## Screening crystals that contain gold for a wanted effective electron mass

Which of these 13 crystals that contain gold reaches an effective electron mass of 0.266 mₑ (within 0.030 mₑ)? We check one candidate after another with PBE calculations in GPAW 26.7.0. Before these calculations, all structures were relaxed with PBEsol. From previous calculations, we already know the band gap of every candidate. They are listed below.

| candidate | band gap (eV) |
|---|---|
| Rb2Au2IBr5 (P1) | 0.3 |
| Cu2AuI3 (P3m1) | 0.6 |
| K2AuAs (Cmcm) | 1.0 |
| Li2AuCl3 (P-3m1) | 1.5 |
| LiIn2AuSe4 (I-4) | 0.4 |
| Au4BrCl3 (Imm2) | 1.9 |
| Au4AsF (P-43m) | 0.3 |
| Au4Br3Cl (Imm2) | 1.9 |
| Au4PF (P-43m) | 0.5 |
| K4AgAuSbAs (Cm) | 1.1 |
| Au2BrCl (I4_1md) | 1.9 |
| AgAuO (Cmme) | 0.4 |
| Ti2AlAuO6 (Pmm2) | 1.4 |

In earlier results for crystals that contain gold, the crystals with a larger effective electron mass were mostly the ones with a larger band gap, so we use the band gap to guide the search.

We start with Rb2Au2IBr5, which gives 0.139 mₑ.

Too low, so the next candidate should have a larger band gap. We take LiIn2AuSe4 (0.4 eV) and get 0.064 mₑ.

The result for LiIn2AuSe4 went the wrong way, so the band gap alone does not decide it. We continue with the search. Since that falls short, we go for a larger band gap. Cu2AuI3, with a band gap of 0.6 eV, gives 0.114 mₑ.

A linear estimate from the last two results points to a band gap of roughly 1.2 eV. The closest remaining candidate is K4AgAuSbAs, at 1.1 eV, which gives 0.326 mₑ.

A linear estimate based on the last two results lands at a band gap of about 1.0 eV. The nearest remaining candidate, K2AuAs (1.0 eV), gives 0.284 mₑ.

The result falls inside the tolerance, so this crystal is the one we were after.